For TiSi2 (Fddd), I look for the share of Ti replaced by Ta at which the lattice parameter b comes to 8.2558 Å, within 0.0010 Å, using MACE-MPA-0 in MACE 0.3.16. The available runs cover 0, 25, 50, 75 and 100 %, with nothing in between.

Starting at 0 %, I get a value of 8.1838 Å. A value below the target came from the very first run, which used an extreme setting. Only the settings on the opposite side are left, and 25 % is tried next, giving 8.2170 Å. Going by a straight line through the last two points, the target lies at about 54 %. So I take 50 %, the nearest setting, which gives 8.2532 Å.

The step helps but falls short, so 75 % is next. It gives 8.2559 Å. That result is close enough to 8.2558 Å, and the search ends after four runs. Interpolating between the results, I estimate exactly 8.2558 Å at about 74.1 %.